# Which of the crystals of space group P4/mmm meets the volume per atom requirement

Which of 9 crystals of space group P4/mmm has a volume per atom of 17.390 Å³, within 0.600 Å³? To answer this, the volume per atom is calculated with PW91 in VASP 6.6.1 for one candidate after another.

The table below lists the mean atomic mass of each candidate, which is already known.

| candidate | mean atomic mass (u) |
|---|---|
| BaHf2PbO6 | 79.75 |
| AlCo2Mo | 60.20 |
| GaInP2 | 61.62 |
| CdPbSe2 | 119.39 |
| K2NbSbO6 | 38.89 |
| PbBi | 208.09 |
| Ca2ScNbO6 | 31.40 |
| Nb3W | 115.64 |
| ZnAgPt2 | 140.85 |

Among crystals of space group P4/mmm, a higher mean atomic mass has mostly gone together with a larger volume per atom in earlier results, and the search uses this to choose the next candidate.

A first calculation for BaHf2PbO6 gives a volume per atom of 14.534 Å³. This is too low, so the next candidate has a higher mean atomic mass: Nb3W, whose mean atomic mass is 115.64 u. It gives 17.662 Å³. With this result, the search for a crystal near 17.390 Å³ is complete.